Screening films with (110) faces by ionisation energy

We looked for a crystal among 14 films with (110) faces whose ionisation energy is 8.5 eV, within 0.2 eV, calculating one candidate at a time using LDA in GPAW 26.7.0. Structures were relaxed with PBEsol first, and the properties were then calculated on those fixed structures with a different method.

The table lists the band gap of the candidates, as obtained in earlier calculations.

| candidate | crystal structure | film | band gap (eV) |
|---|---|---|---|
| Rb2Tl3I5(110) | – | 15 Å, Rb at the surface | 1.8 |
| Hf3Sn3Se2S10(110) | – | 8 Å, Se at the surface | 0.7 |
| HfSnS4(110) | – | 8 Å, S at the surface | 0.8 |
| SiGeO4(110) | C222_1 | 15.0 Å | 4.1 |
| ZrSiO4(110) | – | 9 Å, O at the surface | 4.2 |
| Ga2SbAs(110) | – | 9 Å, As at the surface | 0.5 |
| AlP(110) | zinc blende | 11.6 Å | 1.2 |
| SiO2(110) | C222_1 | 4.4 Å | 5.9 |
| LiI(110) | – | 10 Å, Li at the surface | 3.4 |
| GaCuSe2(110) | I-42d | 4.0 Å | 1.8 |
| ZnS(110) | zinc blende | 7.6 Å | 2.4 |
| K2HgO2(110) | I4/mmm | 8.3 Å | 2.2 |
| Mg2Sn(110) | antifluorite | 9.5 Å | 0.3 |
| GaAlN2(110) | – | 10 Å, Al at the surface | 0.6 |

Among films with (110) faces, a larger band gap has mostly gone with a higher ionisation energy in earlier results, and the search uses this.

The search begins with ZnS(110), which gives 6.3 eV.

The result lies below the target. We therefore moved to a larger band gap and tried ZrSiO4(110) (4.2 eV), which gives 8.1 eV.

Too low, so we looked for a larger band gap. The choice is SiO2(110), whose band gap is 5.9 eV, and the result is 8.4 eV.

This crystal is the one we were looking for, so the search stops here.